Among 8 crystals that contain tin, we looked for a formation energy of -0.51 eV/atom, within 0.03 eV/atom. The formation energy was computed with PET-OMat-S in UPET 0.3.1 for one candidate at a time. The candidates and their mean nearest-neighbour distance, taken from earlier calculations, are given below.

| candidate | structure | mean nearest-neighbour distance (Å) |
|---|---|---|
| Cu2ZnSnS4 | Pmn2_1 | 2.334 |
| CdSn2Pb3Se6 | Cmmm | 2.957 |
| SiSn2C3 | Cm | 1.894 |
| Sn5Te4S | I4/mmm | 3.061 |
| La2Sn5Pb | Pmmm | 3.391 |
| Cs2SnI5Cl | I4mm | 3.102 |
| SiSn | Pnnm | 2.491 |
| NbSn2B | R3m | 2.523 |

Among crystals that contain tin, a larger mean nearest-neighbour distance mostly goes with a lower formation energy, according to earlier results. This trend guided the search.

Cu2ZnSnS4 was calculated first. It gives -0.46 eV/atom. To lower the result, we chose NbSn2B, whose mean nearest-neighbour distance is larger (2.523 Å). This gives 0.21 eV/atom. The result for NbSn2B runs against the expected trend. So the mean nearest-neighbour distance does not fully determine the outcome. To lower the result, we chose Cs2SnI5Cl, whose mean nearest-neighbour distance is larger (3.102 Å). This gives -1.16 eV/atom. A linear estimate places the target near a mean nearest-neighbour distance of 2.827 Å. The closest remaining candidate is CdSn2Pb3Se6, with 2.957 Å, which gives -0.50 eV/atom. The search ends with CdSn2Pb3Se6, which gives -0.50 eV/atom, after four runs.